The share of Te replaced by S that gives AgInTe2 (I-42d) a chosen volume per atom

The task is to find a share of Te replaced by S for AgInTe2 (I-42d). At that share of Te replaced by S, the volume per atom should be 26.383 Å³, within 0.500 Å³. Calculations with PBEsol in SIESTA answer this. The settings at which a calculation may be performed are restricted to 0, 25, 50, 75 and 100 %.

A first calculation at 100 % gives 24.296 Å³.

The first run used a setting at one end of the range. Its result was too low. Only settings on one side remain. The next run uses 75 %. It gives 26.292 Å³. This is within the tolerance. The search ends here.